For CrPbO4 (Cmmm), we look for the biaxial strain in the (001) plane giving a density of 7.54 g/cm³, accepting results within 0.01 g/cm³. The calculations use PBEsol in VASP. Only the settings -1, -0.5, 0, +0.5 and +1 % are available for runs in this workflow.

The first run, at -1 %, gives 7.73 g/cm³. At this point the result is too high. It is known that stretching a crystal usually lowers its density, so the search moves to -0.5 %, obtaining 7.68 g/cm³. A straight line through the last two runs reaches the target at about +0.90 %. The nearest available setting is +1 %, which gives 7.54 g/cm³. The result is close enough to 7.54 g/cm³, and the search stops here after three runs.

The table below lists every run described above, in the order in which it was carried out.

```
strain (%)  density (g/cm³)
-1                     7.73
-0.5                   7.68
1                      7.54
```